Among 12 crystals of four elements, we look for one with a formation energy of -1.14 eV/atom, to within 0.08 eV/atom. Calculations use PW91 in SIESTA, one candidate per run.

For each candidate, the mean atomic mass is known in advance:

```
candidate          mean atomic mass (u)
Li2TaNbO6 (R3)                       38
Ni2Pt2Si3Ge (Pm)                     83
ScV2BrN2 (P-6m2)                     42
Al4Ga3As2P5 (R3m)                    44
Cu2Ag3AuSn2 (Pm)                    111
AlGaInSb3 (Imm2)                     96
La2AlAgAu4 (R-3m)                   150
BaTiPCl (R3m)                        63
ZrSnPb2O6 (R3m)                      72
Ni2Ru2Si3Ge (Pm)                     60
CaCdAsCl (P-6m2)                     66
NiPd2PtSi4 (Pm)                      72
```

Earlier results for crystals of four elements point to a trend. A higher mean atomic mass mostly comes with a higher formation energy, so we pick candidates accordingly.

We start with Li2TaNbO6. Its formation energy comes out as -2.76 eV/atom.

Because the result is too low, AlGaInSb3 is calculated next. Its mean atomic mass of 96 u is higher, and it yields -0.17 eV/atom.

The value is above the target. A lower mean atomic mass is therefore sought, and Ni2Ru2Si3Ge (60 u) is calculated next, giving -0.42 eV/atom.

That result is too high, so a crystal with a lower mean atomic mass comes next: ScV2BrN2, whose mean atomic mass is 42 u. It gives -1.19 eV/atom.

The result is close enough to -1.14 eV/atom, so we have found the crystal we were after.